Among 8 crystals of three elements, we look for one whose shear modulus equals 31.2 GPa within 4.0 GPa. VASP calculates the shear modulus at the PBEsol level for one candidate at a time.

The table below lists the mean nearest-neighbour distance of each candidate from earlier calculations.

```
candidate,mean nearest-neighbour distance (Å)
CdSiO3 (R-3c),1.90
Cs3I2Br (I4/mmm),3.69
Hf2PC (P-3m1),2.39
Sc3ZrN4 (Pm-3m),2.24
LuIn2Ge (P4/mmm),3.01
GaAlSb2 (P3m1),2.66
Ga2Cd3O6 (R3m),2.07
Ga2BAs3 (P3m1),2.26
```

Within crystals of three elements, a larger mean nearest-neighbour distance mostly means a lower shear modulus, as earlier results show. This trend steers the selection.

The first candidate is CdSiO3, with a shear modulus of 123.0 GPa. Above target. Next comes GaAlSb2, with a larger mean nearest-neighbour distance (2.66 Å), and the result is 29.1 GPa. The result lies within the tolerance, so this is the crystal we look for, found after two runs.